Among 12 films with (11-20) faces, we want one whose ionisation energy is 5.42 eV, within 0.07 eV. The ionisation energy comes from HSE06 calculations in VASP 6.6.1, one crystal at a time. We did not relax the structures with the same method. The relaxation was done before, with PBEsol. We already know the band gap of every candidate from earlier calculations:

| candidate | crystal structure | film | band gap (eV) |
|---|---|---|---|
| HgTe(11-20) | wurtzite | 4.6 Å | 2.32 |
| MgZn2CdS4(11-20) | P3m1 | 9.8 Å | 3.57 |
| MgCdSe2(11-20) | R3m | 6.4 Å | 2.95 |
| Mg5Si5Sb2As8(11-20) | – | 10 Å, Sb at the surface | 0.82 |
| ScGaN2(11-20) | P3m1 | 5.0 Å | 2.61 |
| AgBiPI(11-20) | R3m | 8.1 Å | 1.18 |
| AlGaInSb3(11-20) | P3m1 | 8.9 Å | 1.30 |
| Zn3Cd2Se2S3(11-20) | R3m | 6.0 Å | 3.17 |
| Al2PN(11-20) | R3m | 8.6 Å | 1.43 |
| HgZnTe2(11-20) | R3m | 4.4 Å | 2.48 |
| GeSn4Te5(11-20) | R-3m | 4.4 Å | 1.00 |
| Mg2TeSe(11-20) | – | 9 Å, Se at the surface | 3.52 |

Among films with (11-20) faces, the ionisation energy is mostly higher where the band gap is larger. This is known from earlier results. We choose candidates with it in mind. The first candidate is HgTe(11-20). The calculation gives 5.60 eV. The result is too high. Next comes a crystal with a smaller band gap. We take Al2PN(11-20) (1.43 eV) and get 5.44 eV. Al2PN(11-20) meets the target with 5.44 eV. We needed two runs in total.